At what share of Se replaced by Te does the lattice parameter a of GeSe (single layer) come to 3.95 Å, within a tolerance of 0.01 Å? This is settled by calculations at the PET-OMat-S level in UPET. Calculations are, however, available only at 0, 25, 50, 75 and 100 %, so the answer must be drawn from these settings alone.

A first calculation at 75 % produces 4.15 Å.

To learn how the value responds, a second calculation is carried out at 50 %, the first having come out too high. It yields 4.09 Å.

Since the previous step fell short, the setting is advanced to 25 %, where the result is 4.01 Å.

Taking the last two results to lie on a straight line gives an estimate of about 6 %, and the run is made at the nearest available setting, 0 %. It gives 3.95 Å.

With the target met to within the tolerance, nothing further is required.